This entry documents a search among 10 crystals that contain arsenic for a minimum direct gap of 0.797 eV (tolerance 0.090 eV), evaluating candidates individually with PBEsol in GPAW. The geometries used here were obtained from an earlier relaxation with PBE.

For every candidate, the mean atomic mass is available in advance, as shown here.

| candidate | mean atomic mass (u) |
|---|---|
| Na2Ca2SbAs (P4mm) | 54 |
| Al2GaAs3 (I-4m2) | 58 |
| AlGa2As3 (I-4m2) | 65 |
| GaAs (wurtzite) | 72 |
| Sb2As2Te5Se (Pm) | 111 |
| Li2BiAsF12 (P-1) | 33 |
| Tl3As5O9 (P31m) | 67 |
| Al4SbAs2P (Amm2) | 51 |
| AlGa5As6 (Cm) | 69 |
| Ga4AsP3 (Amm2) | 56 |

In earlier results for crystals that contain arsenic, the minimum direct gap was mostly smaller when the mean atomic mass was higher. This tendency is used to select among the candidates.

The search starts with GaAs, which gives 0.175 eV.

This result is too low. A crystal with a lower mean atomic mass is therefore next. This is Al2GaAs3, with a mean atomic mass of 58 u. It gives 1.058 eV.

A straight line through the last two results puts the target at a mean atomic mass of about 62 u. Of the remaining candidates, AlGa2As3 comes nearest (65 u) and gives 0.612 eV.

The search closes here without a result. According to the results collected and the rule used to guide the search, a crystal meeting the aim would have a mean atomic mass from 58 u to 65 u, and no untried candidate lies in this range. The closest approach, 0.612 eV, belongs to AlGa2As3.